Using VASP 6.6.1 with PBE, we go through 10 cerium-doped crystals, one at a time, to find a change in volume per atom of 6.1 % within 0.3 %.

Earlier calculations give the distance to the site's neighbours of each candidate, listed below.

| candidate | crystal structure | defect | mean distance to neighbours (Å) |
|---|---|---|---|
| Si3Ge3N8 | P-6 | Ce-doped, cell of 28 atoms | 2.1446 |
| Si2GeSn3N8 | Pm | Ce-doped, cell of 28 atoms | 2.2344 |
| Si2GeN4 | Pm | Ce-doped, cell of 28 atoms | 2.1249 |
| La2O3 | P-3m1 | Ce-doped, cell of 30 atoms | 2.5127 |
| AlGaO3 | R32 | Ce-doped, cell of 40 atoms | 2.3306 |
| LaAgO2 | R-3m | Ce-doped, cell of 28 atoms | 2.3876 |
| Si5GeN8 | I-4 | Ce-doped, cell of 28 atoms | 2.2129 |
| LaB4C2 | Amm2 | Ce-doped, cell of 28 atoms | 2.9822 |
| Cs2LiLuCl6 | Fm-3m | Ce-doped, cell of 40 atoms | 2.7505 |
| LaC2 | I4/mmm | Ce-doped, cell of 24 atoms | 2.7661 |

Earlier results give us a hint for cerium-doped crystals. Those whose distance to the site's neighbours is larger mostly have a change in volume per atom that is smaller, so we pick candidates with that in mind.

The search begins with Ce-doped La2O3, which gives −0.4 %. The value falls short, so we look for a smaller distance to the site's neighbours. Ce-doped Si2GeN4 has 2.1249 Å and gives 6.8 %. Linear estimate from the last two results: a distance to the site's neighbours of about 2.1626 Å. The nearest remaining candidate is Ce-doped Si3Ge3N8, with 2.1446 Å, and it gives 6.6 %. That is too high, so the next candidate should have a larger distance to the site's neighbours: Ce-doped Si5GeN8, with 2.2129 Å. It gives 6.2 %. This is close enough, so the search ends with this crystal after four runs.